**Looking among crystals that contain hafnium for a set band gap**

The search covers 10 crystals that contain hafnium, looking for a band gap of 4.68 eV give or take 0.20 eV. Each candidate is calculated in turn, with LDA in VASP. From earlier calculations, the candidates have the following values of formation energy.

| candidate | structure | formation energy (eV/atom) |
|---|---|---|
| HfNb2WN4 | P2/m | -1.33 |
| ZrHfAl4C5 | R3m | -0.44 |
| HfSiGeSnO8 | I-4m2 | -2.77 |
| ZrHf2Si2SnO12 | C2 | -3.03 |
| Hf6C5N | C2/m | -1.27 |
| HfZnN2 | P3m1 | -1.32 |
| HfN | zinc blende | -1.81 |
| BaSrHfSnO6 | P4mm | -3.22 |
| CaHfNi2C2 | P-4m2 | -0.32 |
| Sc4ZrHfSi2O14 | Cm | -3.65 |

Earlier results suggest a rule for crystals that contain hafnium. Those with a higher formation energy mostly show a smaller band gap, and the next candidate is picked accordingly.

Starting with ZrHf2Si2SnO12, the result is 3.77 eV.

That is too low, so next comes a crystal with a lower formation energy: Sc4ZrHfSi2O14, at -3.65 eV/atom. It gives 4.56 eV.

Having found the crystal that meets the target, the search stops after two runs.